Among 13 crystals of space group R-3m, I looked for one with a density of 3.54 g/cm³ to within 0.20 g/cm³. The calculations were done with SCAN+rVV10 in VASP 6.6.1, one candidate at a time. Here are the candidates with their mean atomic masses, which are known in advance:

```
candidate  mean atomic mass (u)
Ge2SeS                    64.07
Pb2SeS                   131.36
Sn2SeS3                   68.76
BaCN2                     44.34
NaYO2                     35.97
Bi2Te3                   160.15
ZrHfN2                    74.43
Bi2Te2S                  141.04
YAuO2                     79.47
Sn2SeS                    87.11
CoCl2                     43.28
Zr2V2C3N                  41.80
YAgO2                     57.19
```

For crystals of space group R-3m, earlier results suggest that the mean atomic mass and the density mostly rise together: a higher mean atomic mass tends to mean a higher density. I chose the candidates with this in mind.

The first calculation, for Sn2SeS, gave 5.66 g/cm³. Since the result is above the target, I moved to a lower mean atomic mass and took BaCN2 (44.34 u), which gave 3.66 g/cm³. That matches the target of 3.54 g/cm³ within the tolerance, so this is the crystal I was looking for. It took two runs to find it.